The task is to find the biaxial strain in the (100) plane at which the minimum direct gap of GeS2 (I-42d) reaches 3.80 eV, within 0.01 eV. Calculations with HSE06 in the unnamed plane-wave code answer this. Calculations are available only at -1, 0, +1 and +2 %.

Run 1 is at 0 % and gives 3.88 eV.

This is above the target. A second point is needed to see the trend. At +2 % the value is 3.80 eV.

The result matches the target of 3.80 eV within the tolerance. No further run is needed.